**Identification of a crystal with a given shear modulus among crystals of two elements**

For 8 crystals of two elements, the shear modulus is not yet known. The crystal that reaches 26.2 GPa, within 5.0 GPa, is located by calculating the candidates successively with r2SCAN in VASP. For each of the candidates, the volume per atom is already known from previous calculations and is shown below.

```
candidate           volume per atom (Å³)
BeTe (wurtzite)                   22.702
CsI (rock salt)                   59.149
WMo (Cmmm)                        15.841
CuBr (zinc blende)                22.646
NbSi (Cmmm)                       15.678
AuPt (R-3m)                       16.345
TiO2 (Pbcn)                       10.263
ScB2 (P6/mmm)                     10.099
```

For crystals of two elements, previous results indicate that the shear modulus is mostly lower where the volume per atom is larger. The choice of the next candidate is based on this trend.

Starting with WMo, one obtains a shear modulus of 141.8 GPa. As the result exceeds the target, the next candidate should have a larger volume per atom. CsI, with 59.149 Å³, gives 4.3 GPa. The value lies below the target. The search therefore turns to CuBr, whose volume per atom of 22.646 Å³ is smaller, and obtains 11.6 GPa. A smaller volume per atom is called for, as the last value was too low. For AuPt, with a volume per atom of 16.345 Å³, the calculation gives 46.4 GPa. The search is concluded with a negative result. According to the results so far and the rule applied, the volume per atom of the sought crystal ought to lie in the interval from 16.345 Å³ to 22.646 Å³. Every untried candidate lies outside it. The closest value recorded is 11.6 GPa, for CuBr.